Which of 11 crystals of three elements reaches an effective electron mass of 0.56 mₑ, within 0.02 mₑ? To answer this, the effective electron mass is calculated with PBEsol in Quantum ESPRESSO 7.5, one candidate after another.

Previous calculations supply the band gap of all candidates considered here, which are listed in the following table.

| candidate | structure | band gap (eV) |
|---|---|---|
| Mg3SeS2 | I-4m2 | 2.854 |
| BaPS3 | P2_1/c | 3.030 |
| YGaN2 | Pmc2_1 | 1.198 |
| Ba2CaF6 | P-3m1 | 6.422 |
| ZnBeS2 | I-42d | 2.974 |
| K5LiSe3 | P-62m | 1.409 |
| YScN2 | P-4m2 | 1.734 |
| ZnCd3Se4 | Cm | 0.567 |
| MgCdO2 | Pmmn | 1.037 |
| CuAg3I4 | P-43m | 1.046 |
| ZrPN3 | Amm2 | 0.580 |

The choice of candidates is guided by earlier results for crystals of three elements, in which the effective electron mass is mostly larger where the band gap is larger.

The first candidate is BaPS3, and its effective electron mass is calculated to be 1.22 mₑ. Because the value exceeds the target, ZrPN3 is tried next, since its band gap of 0.580 eV is smaller. It returns 0.57 mₑ. This time the result, 0.57 mₑ for ZrPN3, meets the target, and two runs were needed in all.